For MoTe2 (single layer), the biaxial strain in its plane is sought at which the mean nearest-neighbour distance comes to 2.687 Å, with a tolerance of 0.001 Å. Each run uses LDA as implemented in GPAW 26.7.0. The available runs are restricted to the settings 0, +1, +2 and +4 %.

Starting at 0 %, the calculation returns 2.681 Å. As the current value is too low and stretching a crystal usually moves its atoms apart, the search moves to +1 %. The result there is 2.687 Å. This lies within the tolerance, and the search is complete after two runs.